Which of the hydrogen-doped crystals has the wanted substitution energy?

The question is which of 12 hydrogen-doped crystals has a substitution energy of 3.31 eV, within 0.10 eV. It is answered by calculating the substitution energy of the candidates one by one, with PBEsol in VASP 6.6.1. Earlier calculations have provided the change in volume per atom of all candidates. They are collected in the following table.

<table>
<tr><th>candidate</th><th>crystal structure</th><th>defect</th><th>change in volume (%)</th></tr>
<tr><td>K2NiO2</td><td>I4/mmm</td><td>H-doped, −1% biaxial strain in the (001) plane, cell of 25 atoms</td><td>−0.370</td></tr>
<tr><td>Zr3O</td><td>R-3c</td><td>H-doped, cell of 32 atoms</td><td>−0.015</td></tr>
<tr><td>Mg2ZnO3</td><td>I4/mmm</td><td>H-doped, cell of 30 atoms</td><td>1.464</td></tr>
<tr><td>TiN</td><td>rock salt</td><td>H-doped, cell of 32 atoms</td><td>−0.179</td></tr>
<tr><td>SrTiO3</td><td>P4/mbm</td><td>H-doped, cell of 30 atoms</td><td>0.043</td></tr>
<tr><td>SiO2</td><td>I-42d</td><td>H-doped, cell of 24 atoms</td><td>6.014</td></tr>
<tr><td>MgZnO2</td><td>Pm</td><td>H-doped, cell of 32 atoms</td><td>1.532</td></tr>
<tr><td>Zr2HfCN2</td><td>P3m1</td><td>H-doped, cell of 24 atoms</td><td>0.043</td></tr>
<tr><td>GeO2</td><td>Pbcn</td><td>H-doped, cell of 24 atoms</td><td>2.388</td></tr>
<tr><td>In2SiGeO7</td><td>Cm</td><td>H-doped, cell of 33 atoms</td><td>2.274</td></tr>
<tr><td>ZrHf2N2</td><td>R3m</td><td>H-doped, cell of 35 atoms</td><td>0.000</td></tr>
<tr><td>ZrO2</td><td>P2_1/c</td><td>H-doped, cell of 24 atoms</td><td>−0.123</td></tr>
</table>

From earlier results it is known that, for hydrogen-doped crystals, the substitution energy is mostly higher when the change in volume per atom is larger. This rule, which is limited to hydrogen-doped crystals, is followed here.

The search is started with H-doped SrTiO3. Its substitution energy comes out as 4.08 eV. A smaller change in volume per atom should bring the value down, so H-doped K2NiO2 is chosen, with −0.370 %. Its result is 3.18 eV. The next candidate is chosen with a straight line through the last two results, which meets the target at a change in volume per atom of about −0.310 %. This is closest to H-doped TiN (−0.179 %), which gives 2.38 eV. With H-doped TiN, the search has moved away from the target, contrary to the rule of thumb. Change in volume per atom is thus only a rough guide, and further candidates are tried. A larger change in volume per atom should bring the value up, so H-doped ZrHf2N2 is chosen, with 0.000 %. Its result is 3.28 eV. The target, 3.31 eV, is met within the tolerance, so the search ends with this crystal after four runs.